At which biaxial strain in the (111) plane does the strain normal to the plane of BaSrHf2O6 (Fm-3m) reach 0.8 %, within 0.1 %? Answered by PBE calculations in GPAW 26.7.0. The settings are limited to -1, -0.5, +0.5 and +1 %.

Beginning at +1 %: -0.7 %. Value too low. Because a crystal that is stretched in a plane usually gets thinner across it, the search moves to -0.5 %. Result: 0.4 %.

By a linear estimate the target lies at about -1.05 %. Next run at -1 %, the nearest setting: 0.8 %. This lies within tolerance. No further runs are needed.

All runs above are tabulated here in order of execution.

| strain (%) | normal strain (%) |
|---|---|
| 1 | -0.7 |
| -0.5 | 0.4 |
| -1 | 0.8 |